We sought, among 11 crystals that contain selenium, one with a density of 7.93 g/cm³, within 0.10 g/cm³. The density was calculated for one candidate at a time, using PET-OMAD-S in UPET.

The table below lists the known mean atomic mass of each candidate.

| candidate | structure | mean atomic mass (u) |
|---|---|---|
| TaNb3Se6 | Pm | 93.35 |
| ZnCd2Te2Se | P3m1 | 104.06 |
| GaAgTeSe | P4/mmm | 96.04 |
| Sn2SeS | P4/mmm | 87.11 |
| Sr4Te3Se | Pm-3m | 101.53 |
| Pb4TeSeS2 | Cmmm | 137.44 |
| La2YSe3 | Immm | 100.61 |
| Mg2Cd4Se5S | P3m1 | 77.10 |
| GaInSeS | Pm | 73.89 |
| Sb4Te5Se | C2/m | 120.40 |
| ZnHgSiSe2S2 | C2 | 73.73 |

The choice of the next candidate was based on earlier results for crystals that contain selenium, in which a higher mean atomic mass mostly accompanies a higher density.

We began with ZnHgSiSe2S2, whose density comes out as 5.41 g/cm³.

Next, Sb4Te5Se was chosen for its higher mean atomic mass of 120.40 u, since the previous value was too low. It yields 6.55 g/cm³.

The result falls short of the target. Moving to a higher mean atomic mass, we calculated Pb4TeSeS2 (137.44 u) and obtained 8.02 g/cm³.

No other candidates were needed, because this crystal meets the target of 7.93 g/cm³ within the tolerance.